### Selecting among films with (100) faces by ionisation energy

This section follows a search through 12 films with (100) faces for an ionisation energy of 5.88 eV, with a tolerance of 0.08 eV, where each candidate was calculated in turn with PBE in CP2K. The following table gathers the band gap of the candidates, taken from earlier calculations.

| candidate | crystal structure | film | band gap (eV) |
|---|---|---|---|
| SrI2(100) | Pnma | 12.6 Å | 3.834 |
| Nb2O5(100) | C2/m | 6.5 Å | 1.978 |
| LaAlO3(100) | I4/mcm | 10.8 Å | 3.622 |
| CsLiTeO4(100) | I-4 | 12.1 Å | 2.703 |
| SiGeN2O(100) | P2_1 | 14.5 Å | 2.890 |
| YNbO4(100) | P2_1 | 10.4 Å | 2.821 |
| Ag3BrCl2(100) | Immm | 6.0 Å | 0.600 |
| NbAlO4(100) | C2/m | 17.5 Å | 3.157 |
| ZrHfO4(100) | Cmmm | 6.8 Å | 4.034 |
| GaInN2(100) | Pmn2_1 | 5.1 Å | 0.557 |
| Mg2ZnO3(100) | C2/m | 12.8 Å | 2.354 |
| Zr3Se2O4(100) | – | 7 Å, Se at the surface | 0.217 |

Since earlier results for films with (100) faces mostly pair a larger band gap with a higher ionisation energy, candidates were chosen with this in mind. GaInN2(100) is taken first, and its ionisation energy comes to 5.33 eV. Since the result lies below the target, the next candidate has a larger band gap. It is Nb2O5(100), at 1.978 eV, and it gives 5.83 eV. The value is close enough to 5.88 eV to identify this crystal as the one sought, after two runs.